The search determines the pressure at which the density of Au5Sn (R32) reaches 19.1 g/cm³ to within 0.1 g/cm³, using PET-OMAD-S calculations in UPET. The computed data cover only the settings 0, 5, 10, 15 and 20 GPa.

At 5 GPa the result is 17.7 g/cm³.

The result is too low, and because pressure raises the density, the correction points toward 10 GPa. The run there gives 18.2 g/cm³.

A straight line through the last two runs reaches the target at about 19.0 GPa, and the nearest available setting, 20 GPa, gives 19.1 g/cm³.

The result matches the target of 19.1 g/cm³ within the tolerance, so the search ends after three runs.